## Screening of crystals of four elements by maximum zone-centre phonon frequency without LO shift

Which of 11 crystals of four elements has a maximum zone-centre phonon frequency without LO shift of 423.09 cm⁻¹, within 10.00 cm⁻¹? Candidates were calculated one at a time with PBEsol+D3(BJ) in GPAW.

Known values of the mean atomic mass for the candidates were as follows:

```
candidate           mean atomic mass (u)
GaBSbP (P3m1)                      58.32
Li2Ga2TeSe3 (C2)                   64.73
AlInAsP (R3m)                      61.92
Al2InBP4 (P3m1)                    37.94
Cs2InAgBr6 (Fm-3m)                 96.79
KLiSnN2 (P-4m2)                    38.55
Zn4TeSe2S (P3m1)                   72.39
AlTlAsP (R3m)                      84.31
AlInSbP (Pmm2)                     73.63
Al2Se2BrCl (Pmm2)                  54.54
BeCdSeS (P3m1)                     58.11
```

The choice was guided by earlier results for crystals of four elements, in which a higher mean atomic mass mostly went with a lower maximum zone-centre phonon frequency without LO shift. First, BeCdSeS was calculated: 530.42 cm⁻¹. The value was above the target. A higher mean atomic mass was needed, and Zn4TeSe2S, at 72.39 u, gave 330.48 cm⁻¹. A linear estimate from the last two results pointed to a mean atomic mass of about 65.78 u. The nearest remaining candidate was Li2Ga2TeSe3 (64.73 u), which gave 386.58 cm⁻¹. Drawing a straight line through the last two results gave a mean atomic mass of about 59.74 u. GaBSbP, at 58.32 u, was closest among those left and gave 685.37 cm⁻¹. From the last two results, a linear estimate placed the target near a mean atomic mass of 63.95 u. The candidate closest to this, AlInAsP with 61.92 u, gave 429.76 cm⁻¹. With 429.76 cm⁻¹, AlInAsP was within the tolerance. The search ended after five runs.